For Se (P3_121), the biaxial strain in the (0001) plane is sought at which the volume per atom equals 24.5 Å³ within a tolerance of 0.1 Å³. The calculations use PBE+D3 in Quantum ESPRESSO. At settings other than -2.4, -1.6, -0.8 and 0 %, no runs could be done.

The first run, at 0 %, gives 25.4 Å³.

The current result is too high, and stretching a crystal usually gives it more volume. This fixes the side on which the next setting is chosen. At -1.6 % the calculation gives 24.8 Å³.

A straight line through the last two runs reaches the target at about -2.40 %. The nearest available setting is -2.4 %, which gives 24.5 Å³.

This lies within the tolerance, and the search ends after three runs.